Among 11 crystals that contain zinc, a crystal with a refractive index of 2.06, within 0.03, was sought. The refractive index was calculated for one candidate at a time with PBE in VASP.

The table below lists the minimum direct gap of each candidate as known from earlier calculations.

```
candidate           minimum direct gap (eV)
ZnF2 (P4_2/mnm)                       3.440
Mg2ZnCdS4 (P4mm)                      1.317
MgZnTe2 (Pmc2_1)                      1.538
ZnAl2O4 (spinel)                      3.841
Mg2Zn2TeSe3 (Fmm2)                    1.530
MgZn2WO6 (I4/m)                       1.652
Mg5ZnO6 (P2/m)                        3.561
ZnSiN2 (Pna2_1)                       3.485
MgZnGa4O8 (F-43m)                     2.754
MgZnGe2O6 (R3)                        2.833
ZnSnCl6 (R-3)                         1.734
```

Earlier results for crystals that contain zinc show that those with a larger minimum direct gap mostly have a lower refractive index. This trend guided the choice of candidates.

First, Mg5ZnO6 was calculated. The result is 1.86. The value lies below the target. MgZnGe2O6, whose minimum direct gap is smaller at 2.833 eV, was calculated next and gives 2.01. Connecting the last two results by a straight line gives a minimum direct gap of about 2.590 eV for the target. The next candidate, MgZnGa4O8 (2.754 eV), gives 1.99. The result for MgZnGa4O8 moved away from the target, contrary to the rule of thumb, so the minimum direct gap alone does not determine the outcome. The search was continued. To raise the result, a candidate with a smaller minimum direct gap was selected: ZnSnCl6, with 1.734 eV. It gives 2.07. This crystal meets the criterion, and the search stops here.